Finding the biaxial strain in the (010) plane that gives SrNb2C2 (P2/m) a target density

Calculations with r2SCAN in the unnamed code are used to find at which biaxial strain in the (010) plane the density of SrNb2C2 (P2/m) comes to 5.468 g/cm³, within 0.020 g/cm³. Runs are possible only at -2, -1, 0, +1 and +2 %.

First run: 0 %, giving 5.614 g/cm³. The last result is too high, and stretching a crystal usually lowers its density. The next setting is +1 %. It yields 5.535 g/cm³. From a straight line through the last two points, the target lies at about +1.8 %. The run at +2 % gives 5.464 g/cm³. This value is within the tolerance of the target. The search took three runs in total.